The task is to find the biaxial strain in the (10-10) plane at which TaNbC2 (P-6m2) has a mean nearest-neighbour distance of 2.267 Å, to within 0.001 Å. The calculations use PBEsol in VASP. The calculations can be set up for the following settings and no others: 0, +0.75, +1.5 and +2.25 %.

Starting at 0 % gives 2.256 Å. The value so far is too low. Since stretching a crystal usually moves its atoms apart, the next run uses +1.5 %. It gives 2.263 Å.

The linear estimate from the last two runs is about +2.36 %. We use the closest setting, +2.25 %, and get 2.266 Å. The deviation from the target of 2.267 Å is within the tolerance, so no further runs are needed.